Log: screening crystals that contain phosphorus by band gap

Using PBE+D4 in CP2K 2026.2, I compute the band gap of one candidate after another among 11 crystals that contain phosphorus until one is at 0.6 eV to within 0.1 eV.

Known beforehand for all candidates: the mean atomic mass, as follows.

```
candidate    structure  mean atomic mass (u)
AlIn2Sb2P         P3m1                  88.5
BP            wurtzite                  20.9
AlGa7As7P           Cm                  66.9
Li3PS4           I-42m                  22.5
Al3SbAsP            Cm                  51.4
Al3GaSb3P         Amm2                  68.4
Li3PSe4          I-42m                  46.0
NaAg2PS4           I-4                  49.7
In4SbAsP2          R3m                  89.7
Ga5In2Sb5P2         Cm                  89.2
Al2PN           Pmc2_1                  24.7
```

I go by a trend among crystals that contain phosphorus: a higher mean atomic mass usually comes with a smaller band gap.

1. For Li3PS4, the first candidate, the result is 2.8 eV.
2. Too high. I moved to In4SbAsP2, whose mean atomic mass is higher (89.7 u), and got 0.0 eV.
3. The linear estimate from the last two results is a mean atomic mass of about 75.3 u. The closest remaining candidate is Al3GaSb3P, at 68.4 u, which gives 0.2 eV.
4. A straight line through the last two results puts the target at a mean atomic mass of about 25.8 u. Among those left, Al2PN comes nearest (24.7 u), and it gives 0.6 eV.

Close enough to 0.6 eV. This is the one.